# Reaching a target minimum direct gap in ScInO3 (R3c) by varying the biaxial strain in the (0001) plane

Which biaxial strain in the (0001) plane gives ScInO3 (R3c) a minimum direct gap of 2.91 eV, within 0.01 eV? We find out by calculation with PBE in FLEUR. Runs are available only at -4.5, -3, -1.5 and 0 %.

The search starts at 0 %, which gives 2.72 eV. The first run used an extreme setting. Its value is too low. Only settings on one side remain. The next run uses −1.5 %. It gives 2.81 eV. Draw a straight line through the last two results. It meets the target near −3.2 %. We run the nearest setting, −3 %, and get 2.87 eV. The last two runs define a straight line. That line hits the target at roughly −4.0 %. The run at −4.5 %, the nearest setting, gives 2.90 eV. This falls within the tolerance. No further runs are needed.

Below, each run appears once, in the order in which it was made.

```
strain (%)  minimum direct gap (eV)
0                              2.72
−1.5                           2.81
−3                             2.87
−4.5                           2.90
```